### Selection of a crystal by surface energy from films with (11-20) faces

We sought, among 11 films with (11-20) faces, a crystal with a surface energy of 2.40 J/m² to within 0.07 J/m². Candidates were calculated one after another with MACE-MPA-0 using MACE 0.3.16. As a starting point, the table below lists the mean nearest-neighbour distance of each candidate as obtained in earlier calculations.

```
candidate,crystal structure,film,mean nearest-neighbour distance (Å)
LaNi2Si(11-20),R-3m,4.0 Å,2.47
NiMoP2(11-20),P6_3/mmc,5.0 Å,2.29
ScAlN2(11-20),P3m1,8.3 Å,1.91
Cd5Se2S3(11-20),R-3m,5.9 Å,2.72
ScZnInO4(11-20),R3m,6.8 Å,2.01
ZrNbN2(11-20),P-6m2,4.6 Å,2.11
MoSi3C4(11-20),P3m1,7.8 Å,1.87
ZnHgS2(11-20),R3m,7.9 Å,2.38
Al3GaInAs5(11-20),R3m,4.1 Å,2.46
WO3(11-20),P6/mmm,12.4 Å,1.92
MgMoN2(11-20),P6_3/mmc,7.2 Å,2.06
```

Earlier results for films with (11-20) faces show that those with a larger mean nearest-neighbour distance mostly have a lower surface energy. This trend was used to guide the choice among the candidates.

For Al3GaInAs5(11-20), the first candidate, the calculation yields 0.52 J/m². Since the result is too low, MoSi3C4(11-20), whose mean nearest-neighbour distance is smaller at 1.87 Å, was calculated next, giving 2.38 J/m². As this value matches the target within the tolerance, the search ends with this crystal, after two runs in total.